# Crystals that contain iron: screening for a target density

Our aim is a crystal with a density of 8.0 g/cm³, within 0.1 g/cm³, among 10 crystals that contain iron. We calculate candidates one after the other with rev-vdW-DF2 in VASP.

The following table gives the known mean atomic mass for each candidate.

| candidate | mean atomic mass (u) |
|---|---|
| FeTe (NiAs type) | 92 |
| FeCuSO (P4/nmm) | 42 |
| BaFeCO2 (P4/mmm) | 47 |
| ScFeO3 (P4mm) | 30 |
| FeSe (Pnma) | 67 |
| FeBiSbTe4 (R3m) | 128 |
| MgFeSn2H6 (Amm2) | 32 |
| FeB (I4_1/amd) | 33 |
| FePb2N2 (I4/mmm) | 100 |
| FeBiSO2 (Pmm2) | 66 |

The search relies on earlier results for crystals that contain iron, in which a higher mean atomic mass mostly comes with a higher density.

1. The search begins with FeBiSO2. Its density is 7.2 g/cm³.
2. Too low. We therefore turn to FeTe, whose mean atomic mass is higher at 92 u, and obtain 8.4 g/cm³.
3. Too high. We therefore turn to FeSe, whose mean atomic mass is lower at 67 u, and obtain 8.0 g/cm³.

This crystal is the one the search looks for, so it ends here.